**A target longitudinal speed of sound among crystals of space group P-6m2**

To find a longitudinal speed of sound of 5.85 km/s within 0.10 km/s among 11 crystals of space group P-6m2, the candidates are calculated one by one with PET-OMAD-S in UPET 0.3.1.

The mean nearest-neighbour distance of the candidates, as obtained in earlier calculations, is summarised in the following table.

```
candidate  mean nearest-neighbour distance (Å)
Zr3HfAlN3                               2.3342
ZrTiC2                                  1.9859
NiIrRu2                                 2.5718
HfTiN2                                  2.1664
ZrHfN2                                  2.2531
Cu6RhIr                                 2.5524
ZrTiGe2                                 2.6167
ZnHgPd6                                 2.7436
TaMo2CN2                                2.1812
ZrTiSi2                                 2.5328
ZrAlWC                                  2.3460
```

Among crystals of space group P-6m2, a larger mean nearest-neighbour distance mostly goes with a smaller value of longitudinal speed of sound, according to earlier results. The search makes use of this. Starting with ZrHfN2, the longitudinal speed of sound is found to be 6.37 km/s. To bring the value down, the next candidate is ZrAlWC, with a larger mean nearest-neighbour distance of 2.3460 Å. Its result is 5.75 km/s. ZrAlWC meets the target with 5.75 km/s, after two runs.